## Screening of films that contain arsenic for a target electron affinity

Which of 11 films that contain arsenic has an electron affinity of 4.047 eV, within 0.040 eV? Candidates were calculated one at a time using PBE+D3 in SIESTA 5.4.2. The structures were not relaxed in these runs. They had been relaxed earlier with PBEsol. Values of band gap for all candidates, taken from previous calculations, were as follows.

| candidate | crystal structure | film | band gap (eV) |
|---|---|---|---|
| AlIn2SbAs2(010) | Imm2 | 4.3 Å | 1.11 |
| Al3Ga2SbAs4(11-20) | R3m | 4.1 Å | 1.71 |
| Al3AsP2(11-20) | P3m1 | 3.9 Å | 2.16 |
| Al2Ga3As5(010) | Cm | 8.1 Å | 1.10 |
| GaIn2As2P(010) | Imm2 | 6.2 Å | 0.16 |
| AlAs(110) | zinc blende | 14.1 Å | 0.84 |
| AlGa2AsP2(11-20) | P3m1 | 7.8 Å | 1.19 |
| GaBSbAs(11-20) | R3m | 7.7 Å | 0.66 |
| In5SbAs4(100) | I-4m2 | 4.4 Å | 1.27 |
| Al3Ga2As3P2(100) | Imm2 | 7.9 Å | 1.09 |
| GaIn2As3(11-20) | P3m1 | 6.3 Å | 0.41 |

The choice was guided by earlier results for films that contain arsenic, among which a larger band gap mostly went with a smaller electron affinity.

The initial candidate, GaBSbAs(11-20), yielded an electron affinity of 4.161 eV. Since the value exceeded the target, AlAs(110) was chosen for its larger band gap of 0.84 eV. The result was 4.389 eV. With AlAs(110), the value moved away from the target even though the band gap suggested otherwise. The search continued with this in mind. With the result too high, the search moved to a larger band gap: In5SbAs4(100) (1.27 eV), which gave 3.471 eV. Drawing a straight line through the last two points gave a band gap of about 1.00 eV. Al3Ga2As3P2(100), with 1.09 eV, was nearest among those left and yielded 4.058 eV. This crystal matched the requirement, and the search ended after four runs.